This search looks among 11 point defects in crystals that contain tellurium for a change in volume per atom of -1.3 %, within 0.3 %, calculating one candidate at a time with LDA in Quantum ESPRESSO. The table below lists the distance to the site's neighbours of each candidate, taken from earlier calculations.

| candidate | crystal structure | defect | mean distance to neighbours (Å) |
|---|---|---|---|
| Na6MnTe4 | P6_3mc | 12.5% Sb | 2.5546 |
| Pt4Te4Se3S | P3m1 | 25% As | 2.5159 |
| MgCdTe2 | P4/mmm | In-doped, cell of 32 atoms | 2.9509 |
| Mo4Te5Se3 | Pm | 20% P | 2.3921 |
| Cd6TeSe5 | R3 | Hg-doped, cell of 24 atoms | 2.6691 |
| MoTeSe | P-6m2 | 25% As | 2.5312 |
| Zn3BeCd4Te8 | Pm | Ga-doped, cell of 32 atoms | 2.7253 |
| Hg4TeSe2S | Amm2 | 12.5% Cu | 2.4158 |
| Mo2TeSe2S | P3m1 | 25% Sb | 2.9302 |
| HgCdTe2 | R3m | 25% In | 2.8374 |
| HgPbTeS | R3m | Zn-doped, cell of 32 atoms | 2.6184 |

In earlier results for point defects in crystals that contain tellurium, crystals with a larger distance to the site's neighbours mostly show a larger change in volume per atom, and the candidates are chosen accordingly. The search begins with Ga-doped Zn3BeCd4Te8, which gives 1.0 %. Too high. Next comes Zn-doped HgPbTeS, whose distance to the site's neighbours is smaller at 2.6184 Å, and it gives -1.4 %. The search is complete, since this crystal's result is within the tolerance.